The share of Ag replaced by Li at which Cu2Ag3Cl5 (C2/m) reaches the wanted density

I looked for the share of Ag replaced by Li at which Cu2Ag3Cl5 (C2/m) has a density of 3.940 g/cm³, within 0.100 g/cm³. The runs used PBE in SIESTA. The calculations can only be done at 0, 33.3, 66.7 and 100 %, so those are the values to pick from.

I began with a run at 66.7 %. It came out at 3.268 g/cm³. That was below the target, and one run can't show the direction. A second run at 100 % gave 2.704 g/cm³. From the last two runs, a linear estimate gives roughly 27 %. So I ran 33.3 %, the nearest setting. That gave 4.009 g/cm³. This lies within the tolerance of the target. The search took three runs.